Which of 10 sheets that contain platinum has a band gap of 1.671 eV (tolerance 0.060 eV)? Candidates are evaluated sequentially with PBE in Quantum ESPRESSO.

The mean nearest-neighbour distance of the candidates, known from previous calculations, is listed below.

| candidate | mean nearest-neighbour distance (Å) |
|---|---|
| PtSnSe4 | 2.569 |
| Tl2Pt4Bi3Br3 | 2.732 |
| TiPtSe4 | 2.548 |
| Pt3Se2S4 | 2.431 |
| ZrPtSeS3 | 2.456 |
| ZrPtSe4 | 2.590 |
| Pt3TeSe2S3 | 2.480 |
| PtO2 | 2.046 |
| PtTeS | 2.543 |
| HfPtSe4 | 2.584 |

The selection is guided by earlier results for sheets that contain platinum: in these, the band gap mostly falls as the mean nearest-neighbour distance rises.

1. The first candidate, Pt3Se2S4, gives a band gap of 1.603 eV.
2. The last value lies below the target. Moving to a smaller mean nearest-neighbour distance, PtO2 (2.046 Å) is calculated, and 1.661 eV is obtained.

The crystal therefore matches the target of 1.671 eV within tolerance, after two runs.